The aim is to identify one of 10 crystals of space group R-3m with a minimum direct gap of 5.36 eV, accurate to 0.10 eV, and HSE06 calculations in VASP are carried out candidate by candidate. Each candidate's mean atomic mass, known from the outset, is collected in the table that follows.

| candidate | mean atomic mass (u) |
|---|---|
| CuInS2 | 60.62 |
| InCuO2 | 52.59 |
| ScInS2 | 55.97 |
| YCuS2 | 54.14 |
| BaGeF6 | 40.49 |
| GaCuO2 | 41.32 |
| AuIrSe2 | 136.78 |
| SrZrN2 | 51.71 |
| SrCN2 | 31.91 |
| GaInN2 | 53.14 |

Earlier results for crystals of space group R-3m show that those with a higher mean atomic mass mostly have a smaller minimum direct gap, and this trend guided the choice of candidates.

The first calculation, for GaInN2, returns 1.89 eV.

Too low a result leads next to SrCN2, whose mean atomic mass of 31.91 u is lower, and the calculation gives 5.36 eV.

The crystal thus satisfies the requirement, and the search concluded after two runs.